Data for KLaC2O6 (Cm): volume per atom against biaxial strain in the (001) plane

Calculations with AM05 in SIESTA 5.4.2 were used to determine the biaxial strain in the (001) plane at which the volume per atom of KLaC2O6 (Cm) reaches 13.401 Å³, within 0.030 Å³. No settings other than -1.5, 0, +1.5 and +3 % were considered in the calculations.

First, a run at 0 % is performed, giving 13.609 Å³.

The next run used −1.5 %, which gave 13.389 Å³. This setting was chosen on the side indicated by physics, since stretching a crystal usually gives it more volume and the preceding value was too high.

This value lies within the tolerance, so the search was concluded after two runs.

Interpolation between the runs places the exact value of 13.401 Å³ at about −1.42 %.